For AlRh (CsCl type), I searched for the pressure that brings the entropy at 298 K to 25.2 J/(K·mol of atoms) ± 0.1 J/(K·mol of atoms). All runs used PET-OMAD-S in UPET. My runs are restricted to a fixed set of settings, namely 0, 1.5, 3 and 6 GPa.

Starting point: 0 GPa, result 25.5 J/(K·mol of atoms). I started at the end of the available range and got a value that was too high. That leaves only the settings on one side, and I continued with 3 GPa, which gave 24.8 J/(K·mol of atoms).

From a straight line through the last two runs I expected the target near 1.3 GPa. The run at 1.5 GPa, the nearest setting, gave 25.2 J/(K·mol of atoms). The result lies within the tolerance of the target, so no further runs are needed.